For Sc3AlN4 (P2_1/m), a mean nearest-neighbour distance of 2.114 Å is wanted, within 0.002 Å. The biaxial strain in the (001) plane that gives it is found from PET-MAD-S 1.6 calculations in UPET 0.3.1. Only the settings -3.6, -2.4, -1.2 and 0 % are available for runs.

First, 0 % is tried. It gives 2.158 Å. The present value is too high. The side to search is set by a known relation: stretching a crystal usually moves its atoms apart. Accordingly -2.4 % is used. It yields 2.129 Å. A straight line through the last two results points to about -3.6 %. The closest available setting, -3.6 %, gives 2.115 Å. With this, the tolerance is met after three runs. No further runs are made.